The question was which of 11 crystals that contain tin would give an effective electron mass of 0.182 mₑ, with a tolerance of 0.020 mₑ. Candidates were calculated one after the other with vdW-DF2 in SIESTA. All structures used here had first been relaxed with PBEsol.

Before the search began, we collected the band gap of each candidate from earlier calculations, as shown in the table.

| candidate | structure | band gap (eV) |
|---|---|---|
| SnSiO4 | I4_1md | 2.37 |
| MgSnO3 | Pca2_1 | 1.72 |
| SnPbO3 | Pca2_1 | 2.13 |
| Ge3Sn3N8 | R3 | 0.81 |
| SiSn3O8 | R-3 | 1.20 |
| SrSn2PbO6 | I-42m | 1.45 |
| TiZn2SnO6 | R3 | 2.72 |
| SnPb4TeSe4 | R3m | 0.39 |
| Sn3N4 | I-43d | 0.48 |
| Al2Ga2SnO8 | C2/m | 2.72 |
| ZnSnO3 | Pca2_1 | 0.81 |

The choice of the next candidate followed earlier results for crystals that contain tin, in which a larger band gap was mostly accompanied by a larger effective electron mass. First, SnSiO4 was calculated, giving an effective electron mass of 0.300 mₑ. Since the value was too high, the next candidate had a smaller band gap. This was SnPbO3, with a band gap of 2.13 eV, and it gave 0.602 mₑ. Against expectation from the rule of thumb, the value for SnPbO3 moved away from the target, so other factors besides band gap played a part. The search was continued. Because the last result was too high, SiSn3O8, with a smaller band gap of 1.20 eV, was calculated next and gave 0.169 mₑ. This was the crystal in question, found after three runs.